Which of 12 crystals of space group Fm-3m has a formation energy of -2.64 eV/atom, within 0.10 eV/atom? To answer this, PBEsol calculations in GPAW were run for one candidate at a time. The mean nearest-neighbour distance of each candidate was known from earlier calculations and is listed below.

```
candidate   mean nearest-neighbour distance (Å)
K2MnF6                                     2.06
GaInTl2F6                                  2.23
BaSrZr2O6                                  2.25
K2CuBiCl6                                  2.70
AgW3                                       2.75
Cs3GaCl6                                   2.76
Cs2TiCl6                                   2.62
Pd6SnPb                                    2.83
GaOs3                                      2.63
MnCo6Pt                                    2.52
Au3W                                       2.79
Cs2AuAsCl6                                 2.75
```

The search drew on earlier results for crystals of space group Fm-3m, in which a larger mean nearest-neighbour distance mostly coincided with a higher formation energy.

The first candidate was GaOs3, with a calculated formation energy of 0.47 eV/atom.

The result lay above the target. The next candidate, K2MnF6, had a smaller mean nearest-neighbour distance (2.06 Å) and gave -2.68 eV/atom.

This crystal met the target, so the search stopped here.